A hunt through crystals that contain indium for a given minimum direct gap

Candidate by candidate, G0W0@PBE calculations in VASP test 13 crystals that contain indium for a minimum direct gap within 0.1 eV of 1.4 eV. The atomic positions and cell shapes are relaxed beforehand with PBE.

The search can draw on the mean atomic mass, known for all candidates and listed below.

```
candidate          mean atomic mass (u)
NaInTe2 (I4/mcm)                  98.25
ScInO3 (R3c)                      41.55
YGa2InO6 (Cm)                     43.92
ScGaIn2O6 (P-6m2)                 44.03
VInO4 (Cmmm)                      38.29
Sc3InN4 (P-6m2)                   38.21
Sc2GaInO6 (R3)                    37.04
AlInCu2O4 (P2/m)                  41.61
Al5InP6 (Cm)                      36.30
ScInN2 (Pmmn)                     46.95
Al2InN3 (Immm)                    35.13
GaInP2 (Pmn2_1)                   61.62
In2Se3 (Imm2)                     93.31
```

Earlier results for crystals that contain indium show that those with a higher mean atomic mass mostly have a smaller minimum direct gap. This trend guides the choice of candidates. First up is Al2InN3, yielding 3.4 eV. To bring the value down, we try GaInP2, with a mean atomic mass of 61.62 u, which is higher. It returns 1.4 eV. This is the crystal the search is after, found after two runs.